Tuning the density of SrMnSi2 (I4/mmm) through the pressure

The aim of this part of the work was to locate the pressure for which the density of SrMnSi2 (I4/mmm) equals 4.115 g/cm³ within a tolerance of 0.020 g/cm³. The calculations were carried out with PBE in VASP 6.6.1. Since runs are possible only at 0, 2, 4 and 8 GPa, the answer is restricted to these values.

An initial calculation at 8 GPa yields 4.339 g/cm³. It is known that pressure raises the density. As the current result was too high, this pointed to 2 GPa as the next setting, and the run there gave 3.998 g/cm³. The straight line defined by the last two results crosses the target at approximately 4.1 GPa, so the next run was made at 4 GPa, the nearest available setting. It yields 4.114 g/cm³. This value lies within the tolerance, so the search was complete after three runs.